**Targeting a prescribed mean nearest-neighbour distance of GaAs (zinc blende) via the pressure**

The target is a mean nearest-neighbour distance of 2.3938 Å ± 0.0030 Å for GaAs (zinc blende). The pressure is varied and each setting is evaluated with PBEsol in VASP. Calculations are available only at the following settings: 0, 2, 4 and 6 GPa.

The first run, at 4 GPa, gives 2.4099 Å. The result so far is too high. Given that pressure usually brings the atoms closer together, 6 GPa is chosen next and yields 2.3924 Å. This lies within the tolerance, and the search ends.